Required biaxial strain in the (001) plane for a given mean nearest-neighbour distance of PaIr3 (Cu3Au type)

I want to know at what biaxial strain in the (001) plane the mean nearest-neighbour distance of PaIr3 (Cu3Au type) comes to 2.808 Å, within 0.004 Å, and I determine this from r2SCAN calculations run in VASP. My runs are limited to -2.4, -1.2, 0, +1.2 and +2.4 %.

At 0 % the result is 2.877 Å. The value so far is too high. Since stretching a crystal usually moves its atoms apart, I moved to -2.4 %, which gave 2.808 Å. That is within tolerance, so I stopped there.